Search for the biaxial strain in the (001) plane that yields a specified strain normal to the plane in HfTi3Si4 (Pm)

Runs at different values of the biaxial strain in the (001) plane were performed with MACE-MPA-0 in MACE in order to bring the strain normal to the plane of HfTi3Si4 (Pm) to 1.069 %, within 0.200 %. Only the settings -2, -1, +1 and +2 % could be sampled in the runs.

The first calculation, at -2 %, gives 2.102 %. Because a crystal that is stretched in a plane usually gets thinner across it, and the current value is too high, the search was moved to -1 %. There, 1.044 % was obtained. This result meets the target within the tolerance. The search was accordingly concluded, two runs having been made in all.